## Which strain along [100] under uniaxial stress brings the volume per atom of Ba2Ge (Pnma) to its target value

Our aim was to locate the strain along [100] under uniaxial stress at which Ba2Ge (Pnma) has a volume per atom of 39.705 Å³, allowing a deviation of 0.030 Å³, and we did this through a series of PBE calculations in GPAW 26.7.0. Our runs are restricted to -1, 0, +1 and +2 %, which means any answer must come from among these points.

We began at 0 % and obtained 39.865 Å³.

The value obtained so far was too high, and since stretching a crystal usually gives it more volume, the search moved to -1 %, which gave 39.696 Å³.

That is close enough to the target of 39.705 Å³, and no further runs were needed.

Exactly 39.705 Å³ would, on interpolating between the runs, be reached at about -0.95 %.